**Finding the biaxial strain in the (001) plane that sets the density of BaSe (rock salt)**

We look for the biaxial strain in the (001) plane that brings the density of BaSe (rock salt) to 4.909 g/cm³. A deviation of 0.010 g/cm³ is allowed. The method is PET-MAD-S 1.6+D3(BJ), in UPET. The choice of setting is limited to -1.5, -0.75, 0, +0.75 and +1.5 %.

Start at 0 %. The result is 4.995 g/cm³. The value so far is too high. We know that stretching a crystal usually lowers its density. So the next setting is +1.5 %. It gives 4.870 g/cm³.

The last two runs give a straight line. It reaches the target at about +1.03 %. We run at +0.75 %, the nearest setting, and get 4.931 g/cm³. No available setting hits 4.909 g/cm³. It lies between the results for +0.75 % and +1.5 %, and both are outside the tolerance. The best is +0.75 %, with 4.931 g/cm³. A straight line between the two results gives about +1.02 %.